I looked for the biaxial strain in the (0001) plane at which WMoSe4 (P-6m2) has a band gap of 1.07 eV, within 0.01 eV. The runs used r2SCAN in GPAW. The structures were relaxed first, with rev-vdW-DF2. These calculations used them as they were. We can only run it at -2, -1, 0, +1 and +2 %.

The starting point was 0 %, which gave 1.00 eV. That was below the target, and one run can't show the direction. A second run at -1 % gave 1.04 eV. Drawing a straight line through the last two points gives about -1.8 %. The closest I could run was -2 %, which gave 1.08 eV. So -2 % does it, with 1.08 eV. In total I needed three runs.